Which of the crystals of two elements has the wanted effective hole mass

We look among 12 crystals of two elements for one with an effective hole mass of 0.434 mₑ, within 0.060 mₑ. Each candidate is calculated separately with HSE06 in the unnamed code.

The minimum direct gap of every candidate is already known from previous calculations. The values are collected here:

```
candidate	structure	minimum direct gap (eV)
SnO2	rutile	2.93
PbTe	rock salt	1.18
HfS2	P4_2/nmc	1.57
HfO2	Pca2_1	6.35
AlN	wurtzite	5.62
ZnO	P6_3mc	2.40
BeTe	zinc blende	4.47
CaF2	fluorite	9.62
CdSe	wurtzite	1.53
HfSe2	P4_2/nmc	0.89
Cu2O	Pn-3m	1.96
CdS	zinc blende	2.10
```

Among crystals of two elements, a larger minimum direct gap has so far mostly gone with a larger effective hole mass. This guides the choice of the next candidate.

For Cu2O, the first crystal we calculate, the effective hole mass is 0.529 mₑ. The value exceeds the target. Next is HfS2, with a smaller minimum direct gap, namely 1.57 eV. The calculation gives 0.418 mₑ. That makes it the crystal we set out to find.